**The thickness of a film with (10-10) faces at which PdTe (NiAs type) reaches a given work function**

Target: a work function of 4.79 eV for PdTe (NiAs type), within 0.01 eV. Variable: thickness of a film with (10-10) faces. Method: PBEsol in Quantum ESPRESSO. The calculations can be done at 3.6, 7.2, 10.8 and 14.4 Å and at no other setting.

The search begins at 7.2 Å, with a result of 4.76 eV. A second run is needed to find the direction, since the value is too low. At 10.8 Å it gives 4.80 eV. That meets the tolerance, and the search stops after two runs.